## A crystal with a chosen bulk modulus among crystals that contain indium

Among 11 crystals that contain indium, we look for a crystal whose bulk modulus equals 83.6 GPa within 6.0 GPa. Each candidate is calculated in turn with PBEsol in VASP. For each candidate, the formation energy is known from earlier calculations and appears in the table below.

| candidate | structure | formation energy (eV/atom) |
|---|---|---|
| Ga2In3Sb5 | C2 | -0.09 |
| In4GeP2Te | I-42m | -0.12 |
| GaIn3SbAs2P | Pm | -0.17 |
| TaInO4 | P2/c | -2.44 |
| InTlPt | half-Heusler | -0.24 |
| InBAs2 | R3m | 0.27 |
| InAlSb2 | I-42d | -0.09 |
| AlGaIn2N4 | P3m1 | -0.46 |
| Lu2ScInN4 | I-4m2 | -1.42 |
| In2B3N5 | Imm2 | -0.36 |
| Sc2AlInN4 | P-4m2 | -1.17 |

We rely on earlier results for crystals that contain indium, in which a higher formation energy mostly accompanies a lower bulk modulus, to select among the candidates.

1. The search begins with In4GeP2Te, which yields 52.6 GPa.
2. Being below the target, this points to a crystal with a lower formation energy, and In2B3N5, at -0.36 eV/atom, yields 242.9 GPa.
3. The straight line through the last two results meets the target at a formation energy of about -0.16 eV/atom, so GaIn3SbAs2P, with -0.17 eV/atom, comes next. It gives 56.5 GPa.
4. The last two results place the target at a formation energy of about -0.20 eV/atom on a straight line. Nearest among the remaining crystals is InTlPt (-0.24 eV/atom), which gave 85.6 GPa.

This crystal is the one sought, and the search ends.